Using GPAW with PBE, I looked for the biaxial strain in the (001) plane at which the band gap of Al2SbAs (P-4m2) came to 0.710 eV, allowing a deviation of 0.001 eV. The calculations could only be run at -2, -1, 0, +1 and +2 %.

At -1 %, the first result was 0.713 eV.

Too high, and one point was not enough to know the direction. A second run at 0 % gave 0.706 eV.

In the end there was no suitable setting. The target of 0.710 eV fell between the results of -1 % and 0 %, adjacent settings whose values both lay outside the tolerance. The nearer one was -1 %, with 0.713 eV, and a linear estimate placed the target near -0.6 %.